Which of 14 crystals of space group R-3m has a heat capacity at 300 K of 24.4 J/(K·mol of atoms), within 0.4 J/(K·mol of atoms)? Candidates are calculated one at a time with PET-OMAD-S in UPET 0.3.1.

The mean nearest-neighbour distance of each candidate is known from earlier calculations. The values are listed below.

| candidate | mean nearest-neighbour distance (Å) |
|---|---|
| NaScS2 | 2.64 |
| KYSe2 | 2.96 |
| RbYS2 | 2.88 |
| InAgSe2 | 2.79 |
| KYO2 | 2.41 |
| K4ZnAs2 | 2.89 |
| CaSi2 | 2.62 |
| ZrHfN2 | 2.25 |
| ZrAl2B6 | 1.98 |
| LuTlTe2 | 3.11 |
| NaHF2 | 1.44 |
| BaHgO2 | 2.14 |
| KYS2 | 2.84 |
| V2MoB6 | 1.91 |

Earlier results for crystals of space group R-3m show that those with a larger mean nearest-neighbour distance mostly have a higher heat capacity at 300 K. This guides the choice among the candidates.

1. The first candidate is ZrHfN2, with a heat capacity at 300 K of 19.8 J/(K·mol of atoms).
2. The value lies below the target. The next choice is KYSe2, with a larger mean nearest-neighbour distance of 2.96 Å. It gives 24.6 J/(K·mol of atoms).

This crystal is the one that was sought. Its value matches the target of 24.4 J/(K·mol of atoms) within the tolerance.